Calculations with LDA, carried out in Quantum ESPRESSO 7.5, are used to find the biaxial strain in the (100) plane at which ZrHfAs4 (Pmn2_1) has a density of 8.36 g/cm³, to within 0.03 g/cm³. At settings other than -3, -1.5, 0, +1.5 and +3 %, no runs could be done.

The search begins at 0 %, where the result is 8.70 g/cm³.

It is known that stretching a crystal usually lowers its density. With the current value too high, the search therefore moves to +3 %, where the result is 8.37 g/cm³.

The result therefore agrees with the target of 8.36 g/cm³ within the tolerance, and no further run is needed.